The biaxial strain in the plane normal to [001] at which the shortest interatomic distance of AlN (wurtzite) reaches 1.876 Å, within 0.002 Å, is determined from LDA calculations performed with the unnamed plane-wave code. The search was confined to the discrete settings -3, -2.4, -1.8, -1.2, -0.6 and 0 %.

An initial run at -0.6 % yields 1.870 Å.

Because stretching a crystal usually moves its atoms apart and the current value was too low, 0 % was chosen for the next run, giving 1.876 Å.

The tolerance is therefore satisfied, and the search was completed after two runs.